Search among 10 crystals of space group I-4 for a minimum direct gap of 0.93 eV, tolerance 0.10 eV. Each candidate run separately with LDA in GPAW. Below is the mean nearest-neighbour distance for every candidate, taken from earlier calculations.

| candidate | mean nearest-neighbour distance (Å) |
|---|---|
| YInAg2S4 | 2.4691 |
| Al2CdSe4 | 2.4185 |
| YInAg2Te4 | 2.7451 |
| TiHg2Se4 | 2.4560 |
| Si5GeN8 | 1.7429 |
| GaCu2BSe4 | 2.1813 |
| GaInAg2Te4 | 2.6558 |
| Si5SnN8 | 1.7491 |
| ZnAl2Te4 | 2.6083 |
| YInAg2Se4 | 2.5876 |

Among crystals of space group I-4, earlier results link a larger mean nearest-neighbour distance to a smaller minimum direct gap in most cases. The choice follows this.

First candidate: GaInAg2Te4. Minimum direct gap: 0.19 eV. Under target, so smaller mean nearest-neighbour distance next. Candidate Al2CdSe4, mean nearest-neighbour distance 2.4185 Å. Result: 2.03 eV. Linear estimate: mean nearest-neighbour distance near 2.5604 Å. Nearest remaining candidate is YInAg2Se4, at 2.5876 Å. Got 0.97 eV. This is the one. We stop here.